Among 12 crystals that contain silver, a crystal is sought whose formation energy is -0.690 eV/atom, within 0.060 eV/atom. Each candidate is calculated in turn with r2SCAN+D4, using VASP 6.6.1. Each candidate's mean atomic mass is known beforehand and given in the table.

```
candidate	structure	mean atomic mass (u)
AgTeSe2	I4/mmm	98
TlAgSe2	I-4m2	118
AgInTe2	P-4m2	119
AgBO2	I-42d	38
AgTe3	Im-3m	123
AgTe2Se	I4/mmm	111
Ag6AsPO6	R3	61
AgInTe2	P4/mmm	119
Ag3AsO3	R3c	64
AgHF2	R-3m	37
AgInTe2	R-3m	119
Ag2ICl	P4mm	95
```

For crystals that contain silver, previous results indicate that the formation energy is mostly higher where the mean atomic mass is higher. Candidates are chosen accordingly. Starting with AgInTe2 (P4/mmm), the result is -0.239 eV/atom. The result exceeds the target, so the search turns to a lower mean atomic mass. With Ag2ICl, whose mean atomic mass is 95 u, the value is -0.507 eV/atom. This is too high, so a crystal with a lower mean atomic mass is taken next: Ag3AsO3, whose mean atomic mass is 64 u. It gives -0.695 eV/atom. This lies within the tolerance of the target, and the crystal is the one looked for. The search ends after three runs.